# The change in volume per atom of point defects in crystals that contain cadmium and the search for a target value

Which of 11 point defects in crystals that contain cadmium has a change in volume per atom of -1.17 %, within 0.10 %? To find out, the change in volume per atom is calculated with LDA in SIESTA 5.4.2 for one candidate at a time. The table below lists the distance to the site's neighbours of each candidate, as known from earlier calculations.

| candidate | crystal structure | defect | mean distance to neighbours (Å) |
|---|---|---|---|
| CdCu2SnTe4 | I-42m | Mg-doped, cell of 32 atoms | 2.767 |
| CdP2 | Pna2_1 | Hg-doped, cell of 24 atoms | 2.528 |
| CdS | wurtzite | Br-doped, +0.75% biaxial strain in the (0001) plane, cell of 36 atoms | 2.831 |
| Ca2Cd6SiGe | P4mm | 16.7% In | 2.917 |
| Zn3CdSe2S2 | P3m1 | 8.33% In | 2.603 |
| Cd2SeS | P3m1 | Cu-doped, −2.4% biaxial strain in the (0001) plane, cell of 36 atoms | 2.352 |
| ZnCdTe2 | P-4m2 | 12.5% Bi | 3.024 |
| CdSn5O6 | Pmm2 | S-doped, cell of 24 atoms | 2.807 |
| CdTe | R3m | 12.5% Cl, +1% biaxial strain in the (111) plane | 2.761 |
| ZnCd3Se4 | P-43m | Li-doped, cell of 32 atoms | 2.462 |
| ZnIn4CdO8 | F-43m | 6.25% N | 2.150 |

We know from earlier results that, within point defects in crystals that contain cadmium, a larger distance to the site's neighbours usually comes with a larger change in volume per atom, and we let this guide the choice.

Starting with Br-doped CdS, we obtain a change in volume per atom of 1.04 %. Since the value is too high, we choose Hg-doped CdP2, which has a smaller distance to the site's neighbours of 2.528 Å. The calculation yields -0.13 %. If the value changed linearly with the distance to the site's neighbours, the target would lie at about 2.259 Å. Of the candidates still open, Cu-doped Cd2SeS (2.352 Å) is the closest, and it gives -1.11 %. This crystal therefore meets the target of -1.17 % within the tolerance, and the search ends after three runs.